### Finding the wanted formation energy among crystals that contain molybdenum

We search 12 crystals that contain molybdenum for a formation energy of -0.5491 eV/atom, with a tolerance of 0.0400 eV/atom. Candidates are calculated one by one using PET-OMat-S in UPET 0.3.1.

Known values of the mean nearest-neighbour distance from earlier calculations are given for all candidates in the table below.

| candidate | structure | mean nearest-neighbour distance (Å) |
|---|---|---|
| HfNbMoN3 | Imm2 | 2.16 |
| TiNi4Mo | C2/m | 2.55 |
| Ti2VMoSi8 | C222 | 2.50 |
| FeMo4S8 | F-43m | 2.33 |
| W3Mo2Si10 | C2/m | 2.61 |
| V2Mo2Si7Ge | Cm | 2.59 |
| Mo5Ge3 | P6_3/mcm | 2.56 |
| TiMoSi2 | Pmn2_1 | 2.49 |
| NbCr4MoC6 | P-6m2 | 2.08 |
| CoRu2Mo | P-6m2 | 2.60 |
| CoIrMo6 | Pm-3 | 2.51 |
| Hf2MoSiN4 | P4mm | 2.10 |

For crystals that contain molybdenum, earlier results link a larger mean nearest-neighbour distance to a higher formation energy in most cases. The choice of candidates follows this rule. We start with FeMo4S8 and obtain a formation energy of -0.6969 eV/atom. The result falls short of the target. We pick a crystal with a larger mean nearest-neighbour distance, Ti2VMoSi8 at 2.50 Å, and obtain -0.5234 eV/atom. This crystal meets the target of -0.5491 eV/atom, and the search stops here.